### Dependence of the volume per atom of BaZrO3 (cubic perovskite) on biaxial strain in the (111) plane

The aim is the biaxial strain in the (111) plane that brings the volume per atom of BaZrO3 (cubic perovskite) to 15.50 Å³ within 0.03 Å³. The calculations use PBE in GPAW 26.7.0. Calculations are available only at -1, 0, +1 and +2 %.

At 0 %, the first calculation yields 15.08 Å³.

The value so far is too low. Since stretching a crystal usually gives it more volume, the next run used +1 %, which gave 15.27 Å³.

From the last two runs, a linear estimate puts the target at about +2.2 %. The closest available setting is +2 %, which gives 15.48 Å³.

The target of 15.50 Å³ is thus met within the tolerance, and the search stops here.